## Searching crystals of three elements for a chosen mean nearest-neighbour distance

To find a crystal with a mean nearest-neighbour distance of 2.07 Å, within 0.03 Å, among 10 crystals of three elements, we calculate the mean nearest-neighbour distance of the candidates one by one, with SevenNet-l3i5+D3(BJ) in SevenNet. The table below lists the known mean atomic mass of each candidate.

```
candidate  structure  mean atomic mass (u)
Si3GeO8         C2/m                  23.7
SiGeO4          P2_1                  27.5
MgZnO2         P-4m2                  30.4
SnSeS           P3m1                  76.6
GaIn4As5         I-4                  90.4
Si3GeO8         Cmmm                  23.7
CuAgI2          P3m1                 106.3
WSnS4          P-6m2                  71.8
BiSbSe3          R3m                 113.5
MgZn3Se4          Cm                  67.0
```

For crystals of three elements, earlier results suggest that where the mean atomic mass is higher, the mean nearest-neighbour distance is mostly larger as well. That points us toward the next candidate.

The search begins with SnSeS, whose mean nearest-neighbour distance turns out to be 2.64 Å. Too high. The next candidate, MgZnO2, has a lower mean atomic mass of 30.4 u and gives 1.98 Å. The result falls short of the target. Next comes MgZn3Se4, with a higher mean atomic mass of 67.0 u, and it gives 2.47 Å. Let us take stock. The results so far, read together with the guiding rule, place the wanted mean atomic mass between 30.4 u and 67.0 u, with 2.07 Å as the aim. No candidate we have not yet tried falls inside that window, so the search stops here. The nearest we came was 1.98 Å, for MgZnO2.